Finding the biaxial strain in the (111) plane that gives AlPt3 (Cu3Au type) a target density

We want to find the biaxial strain in the (111) plane at which AlPt3 (Cu3Au type) has a density of 16.399 g/cm³, give or take 0.040 g/cm³. The runs use LAK in VASP 6.6.1. The settings available for a run are -2, -1, 0, +1 and +2 %, and nothing in between.

Our first setting is -1 %, which gives 16.982 g/cm³.

Running +1 % next gives 16.585 g/cm³. This setting was chosen because the value was too high and stretching a crystal usually lowers its density.

A linear estimate from the last two runs suggests +1.9 %. The nearest setting on offer is +2 %, and it gives 16.397 g/cm³.

This meets the target within the tolerance. The search took three runs in total.